### Finding the pressure that gives LiZr2BiSe6 (Pmm2) a target lattice parameter b

A lattice parameter b of 10.2078 Å, within 0.0070 Å, is targeted for LiZr2BiSe6 (Pmm2) by varying the pressure. All runs were made in SIESTA 5.4.2 with LDA. It should be kept in mind that calculations are possible at 0, 0.5, 1, 1.5 and 2 GPa and at no other settings.

The initial run was done at 0 GPa and yields 10.2883 Å. The value so far is too high. Since pressure usually shortens the lattice parameters, the next run uses 0.5 GPa, which gives 10.2563 Å. The direction was correct but the step was too short. At 1 GPa, further along, 10.2258 Å is obtained. The linear estimate based on the last two points is about 1.30 GPa. Since 1.5 GPa is the nearest setting that can be used, it was run next and yields 10.1931 Å. Between the adjacent settings 1 GPa and 1.5 GPa, the result passes through the target of 10.2078 Å, but both values miss it by more than the tolerance. The best available setting is therefore 1.5 GPa, with 10.1931 Å. A linear estimate puts the crossing at about 1.28 GPa.